Selection of a crystal of prescribed in-plane Young's modulus from single layers that contain selenium

For 13 single layers that contain selenium, the in-plane Young's modulus is computed candidate by candidate with PET-MAD-S 1.6 in UPET until one reaches 46.9 N/m within 3.0 N/m. Earlier calculations give the mean nearest-neighbour distance of each candidate:

```
candidate   mean nearest-neighbour distance (Å)
Mo3Se2S4                                 2.4347
SnSe2                                    2.7173
HfSe2                                    2.6703
Sn2Pb2SeS3                               2.6348
Bi2Te2Se                                 3.0618
Mo2SeS3                                  2.4311
WMoSe4                                   2.5271
Ga2TeSe                                  2.5065
HfSeS                                    2.5881
Zr2SeS3                                  2.5899
Al2TeSe                                  2.5225
Hf3SeS5                                  2.5555
Hf3Se5S                                  2.6139
```

Previous results for single layers that contain selenium establish a tendency for the in-plane Young's modulus to be lower where the mean nearest-neighbour distance is larger. The search makes use of this.

The first calculation, for WMoSe4, yields 93.5 N/m.

This is above the target, so the next candidate has a larger mean nearest-neighbour distance: SnSe2, with a mean nearest-neighbour distance of 2.7173 Å. It gives 57.0 N/m.

Since the result is too high, the next candidate has a larger mean nearest-neighbour distance. Bi2Te2Se, with 3.0618 Å, gives 45.9 N/m.

As this result lies within tolerance of the target value, this crystal is the one sought.